The strain normal to the plane of GaAlSb2 (C2/m) depends on the biaxial strain in the (001) plane. We look for the biaxial strain in the (001) plane that gives −1.17 %, within 0.20 %. For this we run r2SCAN calculations in VASP 6.6.1. The runs are limited to -2, -1, +1 and +2 %.

A first run at −2 % gives 2.25 %.

Our value is too high. It is known that a crystal that is stretched in a plane usually gets thinner across it. This points to +1 % as the next setting. With +1 %, the value is −0.65 %.

Draw a straight line through the last two results. It meets the target near +1.5 %. The closest setting we can use is +2 %, which gives −1.27 %.

This value is close enough to the target. No further runs are needed.